Among 11 crystals of space group Fm-3m, we look for one with a volume per atom of 36.708 Å³, to within 0.800 Å³. Candidates are calculated one after another with PET-OMat-S+D3(BJ) in UPET. The table below lists the mean atomic mass of every candidate, known beforehand.

```json
[
  {"candidate": "Cs2CaZnBr6", "mean atomic mass (u)": 85.07},
  {"candidate": "Cs2ScTlCl6", "mean atomic mass (u)": 72.79},
  {"candidate": "Sr2TaGaO6", "mean atomic mass (u)": 52.19},
  {"candidate": "K3ScCl6", "mean atomic mass (u)": 37.50},
  {"candidate": "RbKMn2F6", "mean atomic mass (u)": 34.84},
  {"candidate": "K2GaAgF6", "mean atomic mass (u)": 36.98},
  {"candidate": "Cs2NaAlCl6", "mean atomic mass (u)": 52.85},
  {"candidate": "Cs2SnBr6", "mean atomic mass (u)": 95.99},
  {"candidate": "Rb2ScAgBr6", "mean atomic mass (u)": 80.32},
  {"candidate": "Cs2NaScCl6", "mean atomic mass (u)": 54.65},
  {"candidate": "Sr2NiWO6", "mean atomic mass (u)": 51.38}
]
```

Earlier results hold a useful trend for crystals of space group Fm-3m. Their volumes per atom mostly rise with their mean atomic masses, so a higher mean atomic mass points to a larger volume per atom, and this guides the choice.

The calculation for Sr2NiWO6, the first candidate, gives 12.562 Å³. Below the target: the next choice is Cs2CaZnBr6, with a higher mean atomic mass of 85.07 u, giving 32.965 Å³. Joining the last two results by a straight line gives a mean atomic mass of about 91.25 u. Among those left, Cs2SnBr6, at 95.99 u, is nearest. Its result is 36.184 Å³. This crystal is the one sought, and the search ends.